**Determination of the biaxial strain in the (001) plane at which GaP (zinc blende) reaches a target minimum direct gap**

The question is at which biaxial strain in the (001) plane the minimum direct gap of GaP (zinc blende) equals 2.229 eV, to within 0.030 eV. It is answered by HSE06@PBE calculations carried out in GPAW. Structural relaxation was performed separately, with PBE. Runs are available only at the following settings: 0, +1.2, +2.4 and +3.6 %.

The initial calculation at 0 % yields 2.450 eV. Run 1 was made at an extreme setting, and its result was too high. The search therefore continues on one side only, with +2.4 %. Result: 2.022 eV. A straight line through the last two runs reaches the target at about +1.2 %. The nearest available setting is +1.2 %, which gives 2.233 eV. This value lies within the tolerance around the target of 2.229 eV, so the search stops here.